## Matching a target band gap within films that contain indium

Among 10 films that contain indium we look for a crystal whose band gap is 1.14 eV to within 0.06 eV. Each candidate is calculated separately with PBEsol, using GPAW.

The table below gives the mean nearest-neighbour distance of every candidate, taken from earlier calculations.

| candidate | crystal structure | film | mean nearest-neighbour distance (Å) |
|---|---|---|---|
| Ga3In2SbAs4(010) | Cm | 6.3 Å | 2.510 |
| Al2InP3(100) | I-4m2 | 4.0 Å | 2.332 |
| InAg3Bi2(100) | – | 7 Å, Bi at the surface | 2.847 |
| AlInTl2Se4(100) | I-42m | 12.0 Å | 2.656 |
| InBi(100) | P4/nmm | 12.2 Å | 3.099 |
| GaInS2(100) | Pmn2_1 | 3.8 Å | 2.413 |
| In2O3(0001) | R-3c | 9.7 Å | 2.078 |
| InCuTe2(110) | I-42d | 4.4 Å | 2.568 |
| In2Te5(100) | I4/m | 8.0 Å | 2.764 |
| LiIn(110) | CsCl type | 18.9 Å | 2.941 |

For films that contain indium, earlier results suggest that a larger mean nearest-neighbour distance usually comes with a smaller band gap, so the choice follows that trend. The first candidate is In2O3(0001). Its band gap comes out as 1.45 eV. The last value is too high. Choosing a larger mean nearest-neighbour distance leads to Al2InP3(100), with a mean nearest-neighbour distance of 2.332 Å, which gives 1.85 eV. With Al2InP3(100), the value went in the wrong direction. The mean nearest-neighbour distance evidently does not decide the result on its own, and the search goes on. A candidate with a larger mean nearest-neighbour distance should bring the value down. The next one is AlInTl2Se4(100), whose mean nearest-neighbour distance is 2.656 Å, and it gives 0.73 eV. Linear estimate from the last two results: the target should lie at a mean nearest-neighbour distance near 2.537 Å. The closest remaining candidate is Ga3In2SbAs4(010), with 2.510 Å. Its result is 0.23 eV. The result for Ga3In2SbAs4(010) does not follow the rule of thumb, since it is further from the target. The mean nearest-neighbour distance is only part of the picture, and the search goes on. Since the value falls short of the target, we turn to a crystal with a smaller mean nearest-neighbour distance, GaInS2(100) (2.413 Å). Its result is 1.13 eV. With a result this close to 1.14 eV, this crystal is the one looked for, and the search is complete.